**Substitution energy across point defects in crystals that contain beryllium: locating a wanted value**

Among 12 point defects in crystals that contain beryllium, we want one with a substitution energy of 1.326 eV, give or take 0.200 eV. The calculations use MACE-MPA-0 in MACE 0.3.16 and treat one candidate per run. Earlier calculations have already provided the distance to the site's neighbours of these candidates. They are listed here.

| candidate | crystal structure | defect | mean distance to neighbours (Å) |
|---|---|---|---|
| Be2AlGaIr4 | R-3m | Ge-doped, cell of 32 atoms | 2.520 |
| BeGeP2 | I-42d | B-doped, cell of 32 atoms | 2.046 |
| Be3CdSe3S | R3m | I-doped, cell of 32 atoms | 2.654 |
| MgBe3O4 | I-42m | Cu-doped, cell of 64 atoms | 1.955 |
| Be4Te3Se | P-43m | Bi-doped, cell of 32 atoms | 2.474 |
| Ta3BeGa | Cmmm | Al-doped, cell of 30 atoms | 2.695 |
| Be2SiGeAs4 | I-4 | Ga-doped, cell of 40 atoms | 2.460 |
| CaBe2Ge2 | P4/nmm | Zr-doped, cell of 40 atoms | 3.065 |
| Be5SO4 | R3m | As-doped, cell of 40 atoms | 2.195 |
| Zn4BeTe4Se | R3m | Ga-doped, cell of 30 atoms | 2.671 |
| BeAu | P2_13 | Ag-doped, cell of 32 atoms | 2.565 |
| BeF2 | P3_121 | Ga-doped, cell of 27 atoms | 1.985 |

Earlier results for point defects in crystals that contain beryllium show that those with a larger distance to the site's neighbours mostly have a lower substitution energy. This guides which candidate to try next. We start with Bi-doped Be4Te3Se, which gives 2.325 eV. The target lies below this result, so the search continues with Al-doped Ta3BeGa, which has a larger distance to the site's neighbours of 2.695 Å. It yields 0.182 eV. Drawing a straight line through the last two results, we expect the target near a distance to the site's neighbours of 2.577 Å. The closest remaining candidate is Ag-doped BeAu at 2.565 Å, which gives 0.503 eV. Too low, so we choose a smaller distance to the site's neighbours. The next candidate is Ge-doped Be2AlGaIr4 (2.520 Å), which gives 1.377 eV. This crystal therefore meets the target of 1.326 eV, and the search is complete after four runs.